The runs below search for the biaxial strain in the (001) plane that gives Si2GeO6 (C222) a volume per atom of 14.98 Å³, allowing 0.02 Å³ either way. They were done with rigid-ion Morse in LAMMPS. The settings covered by the runs are -1.6, -0.8, 0, +0.8 and +1.6 %. No other settings can be checked with this data.

The first run, at 0 %, gives 14.89 Å³. The current value is too low, and stretching a crystal usually gives it more volume. The search therefore moves to +1.6 %, which gives 15.06 Å³. A straight line through the last two runs reaches the target at about +0.85 %. The nearest available setting is +0.8 %, which gives 14.98 Å³. The result is within the tolerance, so the search stops here.